We want to know at which strain along [100] under uniaxial stress the volume per atom of Nb8AsP7 (C2) comes to 15.85 Å³, allowing 0.01 Å³ either way. MACE-MPA-0 calculations in MACE will tell us. The settings you can choose from are 0, +0.5, +1 and +1.5 %, and nothing in between can be run.

Our first run is at +0.5 %. The result is 15.81 Å³.

At this point the result is too low, and stretching a crystal usually gives it more volume. The search therefore continues with +1 %, which yields 15.85 Å³.

We are within the tolerance now, so the search stops here after two runs.